## The density of SrTaO3 (cubic perovskite) as a function of biaxial strain in the (110) plane

Calculations with r2SCAN+SOC, performed in the unnamed plane-wave code, are used to determine the biaxial strain in the (110) plane at which the density of SrTaO3 (cubic perovskite) equals 7.634 g/cm³ to within 0.020 g/cm³. Calculations are available only at the following settings: 0, +1.5, +3 and +4.5 %.

At 0 %, the initial calculation yields 8.022 g/cm³. So far the value is too high. It is known that stretching a crystal usually lowers its density. The search therefore moves to +3 %, and the result is 7.773 g/cm³.

According to a linear estimate based on the last two runs, the target should be met at about +4.7 %. At +4.5 %, the nearest setting that can be used, the result is 7.646 g/cm³. The result lies within the tolerance, so the search is concluded.